**Finding a target energy of the first bright exciton among crystals of three elements**

The question was which of 12 crystals of three elements comes to an energy of the first bright exciton of 11.65 eV, within 0.10 eV. I calculated the energy of the first bright exciton one candidate at a time with G0W0+BSE in VASP. I should add that the structures used here had already been relaxed with HSE06. From earlier calculations, the refractive index at 589 nm with excitons of each candidate is already known, as the table below shows.

```
candidate  structure  refractive index at 589 nm, with excitons
TiSi3O8         P3m1                                        1.5
Ti3SiO8         P3m1                                        1.7
ScAgO2          R-3m                                        2.5
TiSiO4         F-43m                                        1.5
SiGeO4        P222_1                                        1.6
Li2SiF6         P321                                        1.4
ScBN2            R3m                                        2.8
NbAlO4          C2/m                                        2.0
SiC2N4         Pn-3m                                        1.6
Zr3TiO8        I-42m                                        2.3
SiPbO4         F-43m                                        1.6
SiGeO4           I-4                                        1.6
```

For crystals of three elements, earlier results show the refractive index at 589 nm with excitons and energy of the first bright exciton mostly move in opposite directions: where the refractive index at 589 nm with excitons is higher, the energy of the first bright exciton is mostly lower. That guided the choice.

My first choice was TiSi3O8, and its energy of the first bright exciton turned out to be 5.53 eV.

Being too low, the result pointed to a crystal with a lower refractive index at 589 nm with excitons. That was Li2SiF6, at 1.4, with a result of 11.70 eV.

This is therefore the crystal the search was meant to find, reached after two runs.